Aim: among 11 crystals that contain aluminium, find one with a minimum direct gap of 2.27 eV, within 0.07 eV. Candidates are calculated one by one with rSCAN in GPAW 26.7.0. The structures used here were relaxed in advance at the PBE level. Each candidate's mean atomic mass is known beforehand. The values are as follows.

| candidate | mean atomic mass (u) |
|---|---|
| GaAlSb2 (P-4m2) | 85 |
| Al2In2SbAs2P (C2) | 73 |
| Al2Ga2AsP3 (Fmm2) | 45 |
| AlGaBN3 (P3m1) | 25 |
| AlGaIn2O6 (P-6m2) | 42 |
| Al3As2P (P3m1) | 44 |
| InAlN2 (P3m1) | 42 |
| Al2InBN4 (Pm) | 29 |
| Al2GaInN4 (P-42m) | 37 |
| Al2GaInN4 (Pm) | 37 |
| AlGaSbP (I2_12_12_1) | 62 |

Earlier results suggest a rule for crystals that contain aluminium. Those with a higher mean atomic mass mostly show a smaller minimum direct gap, and the next candidate is picked accordingly.

1. The search starts with Al2Ga2AsP3, whose minimum direct gap comes out at 1.94 eV.
2. Below the target, so the search moves to a lower mean atomic mass. Al2GaInN4 (P-42m), with 37 u, gives 2.27 eV.

This is the crystal in question, and the search ends.